### Volume per atom of SnSe (Cmcm) as a function of strain along [100] under uniaxial stress

The question addressed here is at which strain along [100] under uniaxial stress the volume per atom of SnSe (Cmcm) comes to 28.20 Å³, allowing a deviation of 0.01 Å³. Calculations with rVV10, run in the unnamed plane-wave code, are used to answer it. The settings available for runs are -1.5, -1, -0.5 and 0 %, and each run uses exactly one of them.

The first run, at -0.5 %, gives 28.13 Å³. The value so far was too low, and since stretching a crystal usually gives it more volume, the search moved to 0 %, which gave 28.20 Å³. This is within the tolerance of the target, so the search ended here after two runs.